The task is to find which of 12 crystals of space group P4/mmm that contain sulfur has a Young's modulus of 81.19 GPa, within 2.00 GPa. We shall calculate the Young's modulus with SevenNet-l3i5 in SevenNet, taking one candidate after another. Earlier calculations give the mean nearest-neighbour distance for every candidate, as shown here.

| candidate | mean nearest-neighbour distance (Å) |
|---|---|
| Eu2TeS | 3.135 |
| CdPbSeS | 2.907 |
| Ca2ZnCdS4 | 2.774 |
| Pt2SeS | 2.592 |
| SnPb3Te3S | 3.106 |
| SnPbSO2 | 2.335 |
| RbLaZr2S6 | 2.697 |
| Hg4Te2SeS | 2.885 |
| RbLaHf2S6 | 2.673 |
| GePbSeS | 2.931 |
| Mg4Te2SeS | 2.749 |
| Cd2TeS | 2.905 |

Earlier results for crystals of space group P4/mmm that contain sulfur show that those with a larger mean nearest-neighbour distance mostly have a lower Young's modulus. We use this to guide our choice. Our first calculation is for Cd2TeS, and it gives 66.81 GPa. That falls short of the target, so we choose a candidate with a smaller mean nearest-neighbour distance, namely Ca2ZnCdS4 at 2.774 Å. The calculation gives 82.86 GPa. This lies within the tolerance, so we have found our crystal after two runs.